The aim is to find, among 10 crystals with the fluorite structure, one with a volume per atom of 11.3 Å³, within 0.8 Å³. Candidates are calculated one after the other with r2SCAN in VASP.

The mean atomic mass of every candidate is already known and is listed below.

| candidate | mean atomic mass (u) |
|---|---|
| ZrO2 | 41.07 |
| PtSb2 | 146.20 |
| ZrSb2 | 111.58 |
| SnSe2 | 92.22 |
| SrCl2 | 52.84 |
| CaF2 | 26.02 |
| TiO2 | 26.62 |
| HfO2 | 70.16 |
| MoTe2 | 117.05 |
| NbH2 | 31.64 |

For crystals with the fluorite structure, earlier results link a higher mean atomic mass to a larger volume per atom in most cases. Candidates are chosen with this in mind.

First, TiO2 is calculated. Result: 9.2 Å³. The value is too low. The candidate ZrO2 has a higher mean atomic mass, 41.07 u, and its result is 11.0 Å³. The search ends with this crystal.